### Search over biaxial strain in the (0001) plane for a target effective hole mass of Zn2SiSnO6 (R3)

The aim is an effective hole mass of 2.74 mₑ for Zn2SiSnO6 (R3), within 0.05 mₑ, and the biaxial strain in the (0001) plane needed for it is determined by calculation (PBE, VASP). Calculations can be carried out only at the following settings: 0, +1, +2 and +3 %.

A first run was made at +1 %, giving 2.40 mₑ. A second run at +2 % was needed, because the value was too low and one run alone gives no direction. It yielded 2.71 mₑ. The value is accepted, since it falls within the tolerance of the target. The search ends after two runs.